The aim is to find the thickness of a hydrogen-capped film with (001) faces at which the ionisation energy of Si (diamond) reaches 5.130 eV, within 0.040 eV. This is determined by calculations with HSE06@PBE in GPAW 26.7.0. All calculations were performed on structures that had been relaxed beforehand with PBE. Calculations are available only at the following settings: 4.1, 9.6, 15 and 20.5 Å.

The search begins at 15 Å, where the result is 5.256 eV. This is too high. Since a single run does not show in which direction to move, a second run is made at 20.5 Å, giving 5.151 eV. This is sufficiently close to 5.130 eV, and the search concludes at this point.